# Picking one of the crystals that contain selenium by its band gap

The target is a band gap of 0.853 eV, with a tolerance of 0.050 eV. There are 12 crystals that contain selenium to choose from. We calculate them one at a time, with PBE in GPAW.

The next table shows one known value per candidate. It is the formation energy, taken from earlier calculations.

```
candidate     structure  formation energy (eV/atom)
Ge6Te3Se2S           C2                       -0.14
CrAgSe2            R-3m                       -0.30
Rb2K2Se3S3           Cm                       -0.79
ZnCd2Te2Se         P3m1                       -0.51
Te2SeO9           P-3m1                       -0.36
LiGaSeS      I2_12_12_1                       -0.97
Zn2SeS             R-3m                       -0.44
Rb2Na2Se3S3          Cm                       -0.69
Mg3HgSe2S2         P3m1                       -1.03
Sn2PbSe3          P-3m1                       -0.47
Mg4Te2SeS        P4/mmm                       -0.99
SiSnSe4            Cmmm                       -0.08
```

Earlier work on crystals that contain selenium gives us a hint. If the formation energy is higher, the band gap is mostly smaller. We follow this hint when choosing.

The first candidate is Te2SeO9. Its band gap comes out as 0.000 eV.

The target is higher than this. We move to a crystal with a lower formation energy. That is Rb2K2Se3S3, at -0.79 eV/atom. The result is 0.837 eV.

That is a match. The crystal meets the target of 0.853 eV, and the search ends after two runs.